For YSc2InN4 (P2/m), we seek the biaxial strain in the (001) plane that brings the density to 5.667 g/cm³, allowing a deviation of 0.020 g/cm³. The values come from VASP calculations with r2SCAN. Calculations are available at 0, +1.2, +2.4 and +3.6 % and at no other settings.

At 0 %, the starting point, the result is 5.771 g/cm³. It is known that stretching a crystal usually lowers its density. Given a value that is too high, the search turns to +2.4 %, where the result is 5.566 g/cm³.

According to a straight line through the two most recent results, the target lies at about +1.2 %. Since the nearest setting available is +1.2 %, the next run is made there and gives 5.667 g/cm³. That is close enough to the target of 5.667 g/cm³, so no further run is needed.

All runs described above are collected in the following table, in the order in which they were carried out.

<table>
<tr><th>strain (%)</th><th>density (g/cm³)</th></tr>
<tr><td>0</td><td>5.771</td></tr>
<tr><td>2.4</td><td>5.566</td></tr>
<tr><td>1.2</td><td>5.667</td></tr>
</table>